# Searching crystals that contain selenium for a target band gap

Which of 12 crystals that contain selenium has a band gap of 0.26 eV, within 0.05 eV? The band gap is calculated with vdW-DF-cx in SIESTA 5.4.2, one candidate at a time. The table below gives the known mean atomic mass of each candidate.

| candidate | structure | mean atomic mass (u) |
|---|---|---|
| PtWSe4 | P2/m | 116 |
| Sb2Te2Se | R3m | 116 |
| NaNbSe2 | P6_3/mmc | 68 |
| GeSnSe2 | Cmc2_1 | 87 |
| ScCuSe2 | R-3m | 67 |
| HfSe2 | R-3m | 112 |
| K5NaSe3 | P-62m | 51 |
| ZrTeSe | P6_3mc | 99 |
| In4TeSeS2 | Cm | 91 |
| TaPtSe4 | P2/m | 115 |
| Ge4Se3S | Pm | 70 |
| Cs2Y2Hg2Se5S | Amm2 | 106 |

The choice is guided by a trend seen earlier for crystals that contain selenium. Those with a higher mean atomic mass mostly show a smaller band gap. We start with Sb2Te2Se. Its band gap comes out as 0.19 eV. The result is too low. We move to a crystal with a lower mean atomic mass, HfSe2 (112 u), which gives 0.25 eV. This crystal is the one that was looked for, so the search stops here.